Candidate by candidate, MACE-MPA-0 calculations in MACE 0.3.16 test 12 crystals with the wurtzite structure for a transverse speed of sound within 0.070 km/s of 1.327 km/s.

The search can draw on the mean atomic mass, known for all candidates and listed below.

```
candidate  mean atomic mass (u)
ZnO                          41
MgSe                         52
CuCl                         49
ZnSe                         72
GaN                          42
InN                          64
MgS                          28
InAs                         95
HgSe                        140
GaP                          50
CdO                          64
ZnS                          49
```

Earlier data on crystals with the wurtzite structure suggest that the mean atomic mass and the transverse speed of sound move apart: a higher mean atomic mass mostly comes with a lower transverse speed of sound. The choice of candidates follows this.

First up is MgS, yielding 3.089 km/s. Since the value lies above the target, we choose InAs for its higher mean atomic mass, 95 u. Its result is 2.049 km/s. To bring the value down, we try HgSe, with a mean atomic mass of 140 u, which is higher. It returns 1.298 km/s. This is the crystal the search is after, found after three runs.